We look for a crystal among 8 crystals of space group Ima2 with a minimum direct gap of 1.516 eV. A deviation of up to 0.100 eV is accepted. Each candidate is calculated separately with the unnamed code at the r2SCAN level.

Earlier calculations cover the volume per atom of each candidate. The values are collected in this table.

```
candidate  volume per atom (Å³)
SiO2                      17.88
Ca2Ga2O5                  12.08
Sr2In2O5                  15.60
InTlTeSe                  31.62
Ba2In2O5                  17.03
Ca2Sc2O5                  13.57
YInTeSe                   30.25
Ca2In2O5                  14.17
```

The choice is guided by earlier results for crystals of space group Ima2. They show that a larger volume per atom mostly comes with a smaller minimum direct gap.

First up is Ba2In2O5, with a minimum direct gap of 1.404 eV. Too low. We move to a smaller volume per atom and try Sr2In2O5 (15.60 Å³). The result is 1.465 eV. This crystal meets the target of 1.516 eV within the tolerance. We stop here, after two runs.